This search concerns BaSe (rock salt) and its mean nearest-neighbour distance. The target is 3.31 Å, with a tolerance of 0.01 Å. The setting to vary is the share of Ba replaced by Pb, and the runs use PBE in VASP 6.6.1. Calculations are available only at 0, 25, 50, 75 and 100 %.

A first calculation at 50 % yields 3.22 Å.

The result is below the target. A single run gives no direction. So a second run follows at 25 %, and it gives 3.28 Å.

The last step helped but did not go far enough. The next run, at 0 %, goes further. It gives 3.33 Å.

Between 0 % and 25 % the result passes the target of 3.31 Å. Neither of these neighbouring settings lands within the tolerance. There is no further setting between them. The closest is 0 %, giving 3.33 Å. Linear interpolation places the target at about 10 %.